Setting the strain normal to the plane of Hf3Nb5N8 (Fmm2) by biaxial strain in the (001) plane

At what biaxial strain in the (001) plane does the strain normal to the plane of Hf3Nb5N8 (Fmm2) come to -0.950 %, to within 0.200 %? I looked for it with PBEsol, run in VASP. At the moment the only settings I can compute are -3, -1.5, +1.5 and +3 %.

At -3 %, the first result is 2.031 %. Right now the value is too high. Since a crystal that is stretched in a plane usually gets thinner across it, I moved to +1.5 %. The value there is -0.917 %. This one is within the tolerance. The search is finished.